Using MACE with MACE-MPA-0+D3(BJ), the search determines the share of Si replaced by Ge at which the density of TiNiSi (half-Heusler) equals 5.78 g/cm³, within a tolerance of 0.07 g/cm³. Runs are possible only at the following settings: 0, 25, 50, 75 and 100 %.

At 75 %, the starting point, the result is 6.45 g/cm³. Because the result is too high and one run cannot tell which way to go, 50 % is tried as a second setting, giving 6.10 g/cm³. From the last two points, a linear estimate places the target at roughly 27 %. The run at 25 %, the closest setting on offer, returns 5.74 g/cm³. This result lies within the tolerance around the target of 5.78 g/cm³, so the search stops here after three runs.